Screening films with (001) faces for their electron affinity

Among 9 films with (001) faces, which one has an electron affinity of 4.019 eV to within 0.100 eV? We calculate the electron affinity with PBE in GPAW, taking one candidate at a time.

As a starting point, earlier calculations supply the mean nearest-neighbour distance of each candidate, summarised below.

```
candidate	crystal structure	film	mean nearest-neighbour distance (Å)
SrO(001)	rock salt	10.4 Å	2.518
Si5Te2O8(001)	–	9 Å, Te at the surface	1.728
NaVO3(001)	C2/c	11.2 Å	1.822
CdSnO3(001)	Pnma	11.1 Å	2.112
GeO2(001)	P4_32_12	7.3 Å	1.743
SrTe2(001)	Pa-3	11.9 Å	2.958
BiS2(001)	C2/m	13.2 Å	2.422
MgGeO3(001)	C2/m	17.8 Å	1.882
TiS2(001)	Fd-3m	4.8 Å	2.301
```

Among films with (001) faces, a larger mean nearest-neighbour distance mostly goes with a smaller electron affinity, as earlier results show. This tells us which candidates to try first.

The search opens with SrTe2(001), which gives 3.435 eV. Since the value is too low, we choose SrO(001), which has a smaller mean nearest-neighbour distance of 2.518 Å. The calculation yields 1.185 eV. With SrO(001) the value moves away from the target, which shows that the mean nearest-neighbour distance is not the only factor. We carry on with the search. To raise the value, the next candidate is Si5Te2O8(001), with a smaller mean nearest-neighbour distance, namely 1.728 Å. Its result is 4.099 eV. This value lies within the tolerance of the target, so this crystal is the one we were looking for.